# Selection of a crystal from films that contain potassium for a set band gap

The aim was to find which of 11 films that contain potassium had a band gap of 2.316 eV, within 0.200 eV. The band gap was calculated with r2SCAN in the unnamed code for one candidate at a time.

Previously calculated values of the mean nearest-neighbour distance for the candidates were as follows.

```
candidate          crystal structure                     film  mean nearest-neighbour distance (Å)
Cs3K2AgSb2(10-10)               R-3m                    8.9 Å                               3.2396
K3Ag2Cl5(110)                      –  11 Å, Ag at the surface                               2.8462
K2TiF6(10-10)                  P-3m1                    4.9 Å                               2.0605
KNi2Se2(100)                  I4/mmm                    7.7 Å                               2.5053
KLaTiO4(100)                  P4/nmm                    9.5 Å                               2.1053
KAlClF3(100)                       –   7 Å, Cl at the surface                               1.9359
K2ZnCdBi2(11-20)               P-6m2                    9.6 Å                               2.9556
Rb2K3Cl5(110)                      –  11 Å, Rb at the surface                               3.1425
RbKY2F8(11-20)                     –   8 Å, Rb at the surface                               2.2627
KLaTi2O6(100)                  I-42m                   10.9 Å                               1.9939
KAuS(100)                       Cmcm                    9.4 Å                               2.6054
```

In earlier results for films that contain potassium, crystals whose mean nearest-neighbour distance was larger mostly had a smaller band gap. Candidates were chosen with this in mind.

1. The first calculation, for KAlClF3(100), yielded 5.982 eV.
2. As the value exceeded the target, the next candidate was KAuS(100), whose mean nearest-neighbour distance was larger at 2.6054 Å. The result was 2.384 eV.

This crystal satisfied the requirement of 2.316 eV, and the search closed after two runs.